# Setting the biaxial strain in the (110) plane for a given volume per atom of ZnAl2Se4 (I-42m)

The volume per atom of ZnAl2Se4 (I-42m) is to be brought to 23.5 Å³, within 0.1 Å³, by choice of the biaxial strain in the (110) plane. Runs at several settings are calculated with HSE06 in the unnamed code. Runs can be performed at the following settings only: -2, -1, 0, +1 and +2 %.

The first run is made at 0 %, and 24.2 Å³ is obtained. It is known that stretching a crystal usually gives it more volume. With the current value too high, the search was therefore moved to -1 %, which gave 23.8 Å³.

Linear estimation from the last two runs points to about -1.8 %, so -2 % is used as the nearest setting. This yields 23.4 Å³. The target of 23.5 Å³ is met at -2 %, with 23.4 Å³. Three runs were needed.